# Which of the crystals that contain tellurium has the wanted effective electron mass?

Which of 10 crystals that contain tellurium has an effective electron mass of 0.20 mₑ, to within 0.01 mₑ? We calculate the effective electron mass for one candidate at a time, using r2SCAN+D3(BJ) in GPAW 26.7.0. We start from structures that had already been relaxed with PBEsol.

We start from what earlier calculations have already established, namely the band gap of each candidate, given in the table that follows.

| candidate | structure | band gap (eV) |
|---|---|---|
| CuBiTe2 | Pnma | 0.372 |
| Li2AlGaTe4 | I-4 | 2.017 |
| LiGa2AgTe4 | I-4 | 1.523 |
| Li8TeS3 | Pm-3m | 2.970 |
| Li2Te | antifluorite | 2.897 |
| LiAlTe2 | I-42d | 2.715 |
| LiGaTe2 | I-42d | 2.044 |
| GaAgTe2 | I-42d | 0.752 |
| BaSrGa4Te8 | C2 | 0.409 |
| Li2TeO4 | Cmcm | 2.715 |

Earlier results give a useful hint here. For crystals that contain tellurium, a larger band gap mostly goes together with a larger effective electron mass, so we can use the band gap of each candidate to guide the choice.

1. First we calculate Li2TeO4 and obtain an effective electron mass of 0.58 mₑ.
2. The value lies above the target, so the next candidate should have a smaller band gap. We take BaSrGa4Te8, with 0.409 eV, and obtain 0.20 mₑ.

So the answer is BaSrGa4Te8, with 0.20 mₑ, found after two runs.